Using PBEsol in GPAW, we calculate the mean nearest-neighbour distance of 9 crystals that contain caesium one at a time until one reaches 2.441 Å, within 0.020 Å. The mean atomic mass is already known for every candidate and is listed below:

| candidate | structure | mean atomic mass (u) |
|---|---|---|
| Cs2CaF4 | I4/mmm | 55 |
| CsLuBr2Cl2 | R3m | 90 |
| CsRbTlBiCl6 | F-43m | 84 |
| Cs2GeSnI6 | Fm-3m | 122 |
| CsRbSn2I6 | P4/mmm | 122 |
| Cs3GaCl6 | Fm-3m | 68 |
| Cs2NaScCl6 | Fm-3m | 55 |
| CsRbPdBr5Cl | Imm2 | 84 |
| Cs2AgAsBr6 | P4/mmm | 93 |

Earlier results for crystals that contain caesium show that those with a higher mean atomic mass mostly have a larger mean nearest-neighbour distance, and we use this to guide the choice of the next candidate. We start with CsRbPdBr5Cl and obtain a mean nearest-neighbour distance of 2.705 Å. That is too high, so the next candidate should have a lower mean atomic mass: Cs2CaF4, with 55 u, which gives 2.434 Å. The search is thus finished after two runs, since this crystal is the one we set out to find.